**The density of crystals of space group P4_2/mnm and the choice of a crystal**

The task is to find which of 8 crystals of space group P4_2/mnm has a density of 5.53 g/cm³, within 0.09 g/cm³. The density is calculated with rigid-ion Morse in LAMMPS 22 Jul 2025, one candidate at a time. What we know in advance is the mean atomic mass of each candidate, shown in the table below.

```
candidate  mean atomic mass (u)
GeO2                       34.9
SiO2                       20.0
TiO2                       26.6
Ti2Sn3O10                  40.8
SnO2                       50.2
ZnO                        40.7
ZrO2                       41.1
MgO                        20.2
```

For crystals of space group P4_2/mnm, previous results indicate that the mean atomic mass and the density tend to rise together, those with a higher mean atomic mass mostly having a higher density. We use this to pick candidates.

We begin with SnO2 and obtain 6.97 g/cm³.

This is too high, so the next candidate should have a lower mean atomic mass: ZnO, with a mean atomic mass of 40.7 u. It gives 5.56 g/cm³.

The result meets the target of 5.53 g/cm³ within the tolerance, and this crystal is the one sought.